Looking for the biaxial strain in its plane that gives SnS2 (single layer) the wanted electron affinity

Task: tune the biaxial strain in its plane until SnS2 (single layer) has an electron affinity of 5.28 eV, within 0.01 eV. All runs are PBE in VASP. The available settings are limited to 0, +0.75, +1.5 and +3 %, and the answer must be sought among these.

We started at 0 % and got 5.24 eV. Since the first run already used an extreme setting and its value was too low, the search can only move one way. +1.5 % is next and gives 5.31 eV. Going by a linear estimate, about +0.86 %. The nearest setting is +0.75 %, giving 5.27 eV. Close enough to 5.28 eV, so we're done.